At which pressure does Ag (fcc) attain a density of 10.92 g/cm³, within 0.02 g/cm³? PET-OMAD-S calculations in UPET 0.3.1 address this. Runs are available at 0, 1.5, 3 and 4.5 GPa and at no intermediate values.

A first calculation at 0 GPa returns 10.79 g/cm³. Physical reasoning sets the next step: pressure raises the density. As the value is too low, the search continues at 3 GPa and obtains 11.05 g/cm³.

Linear estimation from the last two points suggests about 1.5 GPa, so 1.5 GPa is run next, yielding 10.92 g/cm³. Since this matches the target of 10.92 g/cm³ within the tolerance, no further runs are needed.